For AlBPN (P3m1), the strain along [1-100] under uniaxial stress was sought at which the band gap equalled 0.903 eV to within 0.009 eV. The band gap was calculated with PBEsol using CP2K. Only the settings -1.5, -1, -0.5 and 0 % were accessible to the calculations.

At 0 %, the initial calculation yielded 1.097 eV. Because the opening run sat at an extreme of the range and its result exceeded the target, the search continued from the one side left open. Setting −1 % was tried next and yielded 0.972 eV.

From a linear estimate based on the last two runs, the target was expected at about −1.55 %. The next run, at −1.5 %, gave 0.908 eV. The value was within the tolerance, so the search concluded after three runs.